# Biaxial strain in its plane as a handle on the ionisation energy of MoO3 (single layer)

Here's the question: at which biaxial strain in its plane does the ionisation energy of MoO3 (single layer) reach 8.62 eV, to within 0.01 eV? We answer it with PBE calculations in CP2K. The runs available to us cover 0, +0.5, +1 and +2 %, and nothing in between.

Our first run is at +0.5 %, and it returns 8.53 eV. This falls short of the target. One result alone doesn't tell us which way to go, so a second run at 0 % follows and gives 8.49 eV. Put a straight line through the last two results and it crosses the target around +1.63 %. The closest setting on offer is +2 %, which gives 8.62 eV. So we are within the tolerance of the target and can stop here.